The question for InCuSe2 (P-4m2) is at which biaxial strain in the (001) plane its maximum zone-centre phonon frequency without LO shift reaches 204.60 cm⁻¹, within 0.80 cm⁻¹. I am answering it with r2SCAN calculations in GPAW. For this question I am limited to the settings -2, -1, 0, +1 and +2 %, and I cannot place runs between them.

I started at 0 %, which gives 209.25 cm⁻¹. The value is above the target, and with a single point I cannot tell which way to move. I tried +2 % next and got 200.40 cm⁻¹. From a straight line through the two most recent points, the target should be near +1.1 %. Running at +1 %, the closest available setting, gives 204.91 cm⁻¹. This meets the target within the tolerance, so I concluded the search after three runs.